The question is which of 12 point defects in crystals that contain selenium has a change in volume per atom of -2.919 %, within 0.100 %. The change in volume per atom was calculated for one candidate at a time, with r2SCAN+rVV10 in VASP. Listed here is the distance to the site's neighbours of each candidate, as obtained in earlier calculations.

| candidate | crystal structure | defect | mean distance to neighbours (Å) |
|---|---|---|---|
| Zn5SeS4 | R3m | 20% Li | 2.5166 |
| TaMoTeSe3 | P3m1 | Nb-doped, cell of 24 atoms | 2.6002 |
| GeSnSeS | Pm | 25% Bi | 2.9045 |
| GeSe | Pnma | 12.5% Pt | 2.4319 |
| SnSe2 | CdI2 type | Mo-doped, cell of 27 atoms | 2.5613 |
| GeSb2Te3Se | Pm | P-doped, cell of 28 atoms | 2.4826 |
| PtSnSe4 | P-3m1 | Sb-doped, cell of 24 atoms | 2.7562 |
| PtSe2 | CdI2 type | 16.7% Mg | 2.6555 |
| Nb2WMoSe8 | Pmm2 | Cl-doped, cell of 24 atoms | 2.5764 |
| GeSb2Te2Se2 | R3m | S-doped, cell of 28 atoms | 2.9710 |
| W4TeSe3S4 | Pm | 12.5% Cr | 2.4034 |
| Pt4Se7S | Pm | 14.3% As | 2.5049 |

The choice of the next candidate is guided by earlier results for point defects in crystals that contain selenium, in which a larger distance to the site's neighbours mostly coincided with a larger change in volume per atom.

For the first candidate, P-doped GeSb2Te3Se, the change in volume per atom comes out as -2.435 %. Since the result is above the target, I chose a crystal with a smaller distance to the site's neighbours, namely GeSe with 12.5% Pt (2.4319 Å), which gave -2.859 %. That matches the target of -2.919 %, so this crystal is the one looked for.